### Finding the pressure that gives HfMoO5 (Pmn2_1) a chosen lattice parameter a

This section asks what pressure brings the lattice parameter a of HfMoO5 (Pmn2_1) to 3.78 Å. A tolerance of 0.01 Å applies, and the calculations use PBEsol in VASP. Calculations are available only at 0, 2, 4 and 6 GPa.

At 0 GPa, the first calculation gives 3.83 Å. Because pressure usually shortens the lattice parameters, the search can respond to a value that is too high in a definite way. It continues with 4 GPa. That run gives 3.80 Å. A linear estimate based on the two most recent runs gives about 6.7 GPa. The nearest setting available is 6 GPa, and the result there is 3.78 Å. The target of 3.78 Å is thus met within the tolerance. The search ends after three runs.